# Controlling the mean nearest-neighbour distance of TaSiC2 (P3m1) through the strain along [11-20] under uniaxial stress

To determine the strain along [11-20] under uniaxial stress at which TaSiC2 (P3m1) attains a mean nearest-neighbour distance of 1.931 Å, within 0.001 Å, a series of LDA calculations was carried out in VASP 6.6.1. Only the settings -4.5, -3, -1.5 and 0 % can be examined, as the runs are restricted to these values.

The value obtained at 0 %, the starting point, is 1.949 Å.
Because stretching a crystal usually moves its atoms apart, a result that is too high points to the side of the range where −3 % lies, and the run at that setting gave 1.938 Å.
The straight line connecting the two latest results crosses the target at about −4.9 %, and the nearest available choice, −4.5 %, gives 1.931 Å.
This is close enough to the target of 1.931 Å, and the search ended after three runs.